### Search among tin-doped crystals for a set maximum gap near the Fermi level

This memo tracks a search over 13 tin-doped crystals. Target maximum gap near the Fermi level: 1.9 eV, within 0.1 eV. Runs use PBEsol in VASP 6.6.1, one crystal at a time.

From earlier calculations, the distance to the site's neighbours of every candidate is known. It is listed below.

```
candidate,crystal structure,defect,mean distance to neighbours (Å)
ZnSb2O4,P4_2/mbc,"Sn-doped, cell of 28 atoms",2.050
SrAs2O6,P-31m,"Sn-doped, cell of 27 atoms",2.062
K2BaMgP2O8,P-3m1,"Sn-doped, cell of 42 atoms",1.941
AlCuCl4,P-42c,"Sn-doped, cell of 24 atoms",2.549
KNaTaNbO6,Pmmm,"Sn-doped, cell of 40 atoms",2.046
Al5GaAs6,Pmm2,"Sn-doped, cell of 24 atoms",2.607
Al2SiO5,Pnma,"Sn-doped, cell of 32 atoms",2.053
ScZnInO4,R3m,"Sn-doped, cell of 28 atoms",2.162
Al2GaP3,Imm2,"Sn-doped, −2% biaxial strain in the (100) plane, cell of 30 atoms",2.520
MgIn2S4,I4_1/amd,"Sn-doped, cell of 28 atoms",2.672
Ga2HgSe4,I-4,"Sn-doped, cell of 35 atoms",2.709
HfTiO4,I4_1md,"Sn-doped, cell of 36 atoms",2.064
ScAl2InN4,I-4,"Sn-doped, −1% biaxial strain in the (001) plane, cell of 32 atoms",2.139
```

The choice follows a trend seen in earlier results. For tin-doped crystals, those with a larger distance to the site's neighbours mostly have a smaller maximum gap near the Fermi level. First candidate: Sn-doped ZnSb2O4. Its maximum gap near the Fermi level is 1.5 eV. Below target. Next candidate: Sn-doped K2BaMgP2O8, whose distance to the site's neighbours is smaller at 1.941 Å. Result: 3.4 eV. A straight line through the last two results puts the target at a distance to the site's neighbours of about 2.027 Å. Of those left, Sn-doped KNaTaNbO6 comes nearest (2.046 Å). It gives 1.9 eV. This is the crystal that was looked for. The search ends after three runs.